This section follows a search among 12 crystals of space group F-43m for a mean nearest-neighbour distance of 2.620 Å, within 0.040 Å, in which the candidates are calculated one at a time with PBE in VASP.

The mean atomic mass is already known for every candidate and is listed in the table below.

```
candidate   mean atomic mass (u)
K2ZrZnO4                    37.3
MgCdCo4O8                   35.7
CsLiCrO4                    36.5
ScVIr6B                    140.0
ZrHfAlPd                   100.8
CsSrNbWO6                   59.3
GeSn14C                    109.2
MgZnGa4O8                   35.5
K2ZrZnSe4                   68.8
SrNbCrSnO6                  44.7
AlFeNiAg                    62.3
CsTiTlAgF6                  60.7
```

Earlier results for crystals of space group F-43m show that those with a higher mean atomic mass mostly have a larger mean nearest-neighbour distance as well, and this guides the choice among the candidates.

The search starts with CsSrNbWO6, and the result is 2.190 Å. This is too low, so a crystal with a higher mean atomic mass comes next: GeSn14C, whose mean atomic mass is 109.2 u. It gives 2.644 Å. At 2.644 Å, the result for GeSn14C falls within the tolerance, and no further candidates need to be calculated.